# Finding a crystal of the required formation energy among crystals that contain titanium

Runs with PBEsol in GPAW 26.7.0 are made on 14 crystals that contain titanium, one candidate at a time, to find one with a formation energy of −0.63 eV/atom to within 0.10 eV/atom.

The mean nearest-neighbour distance of each candidate is known from earlier calculations:

```
candidate	structure	mean nearest-neighbour distance (Å)
Ti2TaVSi4	Pmm2	2.55
TiFe3O6	R3	1.93
Sr2TiNbO6	P4/mmm	2.12
TiWC	R3m	2.09
Ti2Pt	Immm	2.71
SrCaTiSnO6	I-4	2.07
Ti3NbSi8	C222	2.53
HfTiNb2C4	C2/m	2.20
TiRuBi2O6	R-3m	2.05
Ti2NiIrSi2	Pmn2_1	2.43
YTi2S4I	P4/mmm	2.45
TiTaSi2	R-3m	2.53
Zr2HfTi3Al2Ni	Amm2	2.67
TiSi3O8	Cmmm	1.80
```

For crystals that contain titanium, earlier data show a higher formation energy mostly accompanying a larger mean nearest-neighbour distance. That trend informs which candidate comes next.

A first run on SrCaTiSnO6 returns a formation energy of −2.76 eV/atom. The value falls short, so we pick Ti2Pt, with a larger mean nearest-neighbour distance of 2.71 Å. Result: −0.30 eV/atom. The last two results, joined by a straight line, point to a mean nearest-neighbour distance of about 2.62 Å. Running Zr2HfTi3Al2Ni (2.67 Å), the nearest remaining, gives −0.28 eV/atom. The result for Zr2HfTi3Al2Ni moved away from the target, against the rule of thumb, so mean nearest-neighbour distance is not all that counts. The search goes on. As the result is above the target, the next candidate should have a smaller mean nearest-neighbour distance. Ti2TaVSi4, at 2.55 Å, comes out at −0.46 eV/atom. A straight line through the last two results puts the target at a mean nearest-neighbour distance of about 2.44 Å. Of those left, Ti2NiIrSi2 (2.43 Å) is nearest, and it gives −0.95 eV/atom. Since that is too low, Ti3NbSi8 is run next for its larger mean nearest-neighbour distance (2.53 Å). It gives −0.67 eV/atom. This is the crystal we were looking for, so the search stops here.